Here the question was which of 14 crystals that contain titanium reaches a density of states near the Fermi level of 1.35 states/eV per atom, to within 0.02 states/eV per atom. The candidates were done one after another with r2SCAN in GPAW. The structures were not relaxed with the same method. That step had been done with PBE beforehand. What we did know from the start is the mean atomic mass of each crystal:

```
candidate,mean atomic mass (u)
HfTiSi2 (Pmc2_1),71
ZrTiC2 (Pmmn),41
TiAg (P4/nmm),78
TiCoRuW (P4mm),98
TiSiGe (F222),50
ZrTiSi2 (Cmmm),49
TiPt (CsCl type),121
TiTaSi4 (F222),57
TiTaCoRu (P4mm),97
TiCrAlC (P6_3mc),35
ZrTiC2 (P-6m2),41
Ti3Ir3Si2Ge (P-62m),94
TiTaGe2 (Pmm2),94
TiAl2PbO6 (P-3m1),41
```

The choice is guided by earlier results for crystals that contain titanium: in those, a higher mean atomic mass mostly came with a higher density of states near the Fermi level. Starting with ZrTiC2 (P-6m2), the calculated density of states near the Fermi level is 0.13 states/eV per atom. The value is too low. Going to a higher mean atomic mass leads to TiPt at 121 u, which gives 1.35 states/eV per atom. This is close enough to the target of 1.35 states/eV per atom, so the search ends here, after two runs.